# Finding the strain along [110] under uniaxial stress at which B2AsN (P-4m2) reaches a chosen volume per atom

Calculations with GFN1-xTB in tblite are used to find out which strain along [110] under uniaxial stress brings the volume per atom of B2AsN (P-4m2) to 9.64 Å³, to within 0.02 Å³. No settings other than -3, -1.5, 0, +1.5 and +3 % can be used in the calculations.

A first run is made at 0 %, and it gives 9.56 Å³. At this stage the value is too low. Since stretching a crystal usually gives it more volume, the search moved to +3 %, and the calculation there gave 9.72 Å³. A linear estimate from the last two runs gives about +1.5 %. The next run is therefore made at +1.5 %, the nearest available setting, and gives 9.64 Å³. This meets the target of 9.64 Å³ within the tolerance, and the search ends.